The question is which biaxial strain in the (010) plane brings the band gap of LiC (Immm) to 2.928 eV, within 0.004 eV. Calculations with PBEsol+D3(BJ) in SIESTA answer it. The available settings are 0, +1, +2 and +3 %. No others can be run.

At 0 %, the first result is 2.837 eV.

The first setting lay at the edge of the range. The resulting value was too low. The search could only continue in one direction. It continued with +2 %. The value there is 2.897 eV.

Fitting a straight line to the last two points puts the target at about +3.0 %. The run at +3 %, the nearest option, gives 2.926 eV.

This is close enough to 2.928 eV. The search is complete.